I want to know at which pressure the band gap of CsPb2Cl5 (I4/mcm) reaches 5.90 eV, within 0.01 eV. I answer this with GLLB-SC calculations in GPAW. I used structures relaxed with PBEsol as input for these calculations. The available runs cover 0, 1, 2 and 3 GPa and nothing in between.

The first run, at 0 GPa, gives 6.17 eV.

My first run used a setting at one end of the available range, and the value came out too high. That left only the settings on one side. I ran 1 GPa next, and it gave 6.07 eV.

From a straight line through the last two runs I expect the target near 2.7 GPa, so I go to 3 GPa, the closest available. The result is 5.89 eV.

This result meets the target within the tolerance, and three runs were enough.